For 11 crystals of space group C2/m, the aim was to find one with a formation energy of -0.7835 eV/atom, within 0.1000 eV/atom. The formation energy was obtained one candidate at a time, with PBEsol in GPAW 26.7.0. The following table lists the mean atomic mass of each candidate, as already known:

\begin{tabular}{lr}
\hline
candidate & mean atomic mass (u) \\
\hline
Ag3W5 & 155 \\
Co7Cu & 60 \\
NbSb2 & 112 \\
Mg6ZnO7 & 23 \\
Mn3Ga2Fe3 & 59 \\
Hf3Co4Ni2Si6 & 70 \\
CaZrMn4Si4 & 46 \\
Sr2CaTeO6 & 44 \\
SiSn3Se8 & 85 \\
Ba2LaVO6 & 56 \\
In6CuAg & 108 \\
\hline
\end{tabular}

Earlier results for crystals of space group C2/m show that those with a higher mean atomic mass mostly have a higher formation energy, and this was used to guide the choice of candidates.

For In6CuAg, the first candidate, the formation energy came out as 0.0491 eV/atom. The result exceeded the target, and SiSn3Se8, whose mean atomic mass was 85 u, was chosen for its lower mean atomic mass. It gave -0.1736 eV/atom. Too high a result was obtained, and the next candidate, Hf3Co4Ni2Si6, was picked for its lower mean atomic mass of 70 u. Its result is -0.8108 eV/atom. The tolerance is met, so this is the crystal that was being looked for.